# Formation energy across crystals of space group P-31m: search for a target value

The goal is a formation energy of -0.475 eV/atom, with a tolerance of 0.060 eV/atom. We go through 11 crystals of space group P-31m one at a time and calculate the formation energy with PBE in Quantum ESPRESSO.

Earlier calculations provide the following values of the volume per atom for the candidates.

\begin{tabular}{lr}
\hline
candidate & volume per atom (Å³) \\
\hline
SrGeTeS6 & 25.63 \\
ScInCu2O4 & 13.61 \\
Ta2N & 13.46 \\
TiCr2Mo3N6 & 9.42 \\
Al2GaIn3Cu6O12 & 12.36 \\
AlGaIn2O4 & 12.67 \\
Ta6CN2 & 13.60 \\
Li2HfF6 & 11.47 \\
Cd2BiAsS6 & 25.84 \\
AlGa2In3Cu6O12 & 12.55 \\
Ag5Pb2O6 & 15.87 \\
\hline
\end{tabular}

The choice follows a trend in earlier results for crystals of space group P-31m: where the volume per atom is larger, the formation energy is mostly higher as well.

A calculation on SrGeTeS6 opens the search and returns -0.286 eV/atom. To bring the result down toward the target, we choose a smaller volume per atom: ScInCu2O4 with 13.61 Å³, giving -1.730 eV/atom. This is too low, so the next candidate has a larger volume per atom: Ag5Pb2O6, at 15.87 Å³. It gives -0.468 eV/atom. This crystal is the one the search looks for, so the search ends here.